Our question: at what biaxial strain in the (0001) plane does the volume per atom of Hf (hcp) reach 22.107 Å³, within 0.060 Å³? We answer it with AM05 calculations in VASP 6.6.1. Keep in mind that we cannot pick any setting we like. Runs exist for -2, -1, 0, +1 and +2 % and nothing else.

We begin with a run at 0 %. It returns 21.543 Å³. We are too low at the moment. Recall that stretching a crystal usually gives it more volume. This points us to +1 %, which gives 21.832 Å³.

A linear estimate from the last two runs puts the target near +2.0 %. We take the closest setting we have, +2 %. The result is 22.126 Å³. The result lies within the tolerance. The search is over after three runs.

The runs above are summarised below. Read the table from top to bottom to follow the order of work.

```
strain (%)  volume per atom (Å³)
0                         21.543
1                         21.832
2                         22.126
```